Calculations with r2SCAN in VASP 6.6.1 are used to find the biaxial strain in the (010) plane at which CsPbBr3 (Pnma) has a band gap of 3.18 eV, to within 0.01 eV. The choice is limited to -1.5, -1, -0.5 and 0 %, because runs were possible only at these settings.

We start at −0.5 %, which gives 3.25 eV. Because the value is too high and one run gives no direction, a second calculation is done at −1.5 %. The result is 3.18 eV. The run at −1.5 % gives 3.18 eV, which meets the target of 3.18 eV. In total, two runs were needed.